## Finding the right thickness of a film with (001) faces for a chosen minimum direct gap in NaH (rock salt)

The aim is to find the thickness of a film with (001) faces that gives NaH (rock salt) a minimum direct gap of 3.82 eV, within 0.03 eV. This is worked out with a series of calculations using PBE in Quantum ESPRESSO 7.5. The possible settings are 7.2, 12, 16.8 and 21.6 Å. Runs at other values are not an option.

To begin with, a run at 7.2 Å gives 4.29 eV.

The opening run sat at one end of the range of settings, and its value was too high. With only one direction left to explore, we move to 16.8 Å, which produces 3.83 eV. That is within the tolerance, so the search ends here after two runs.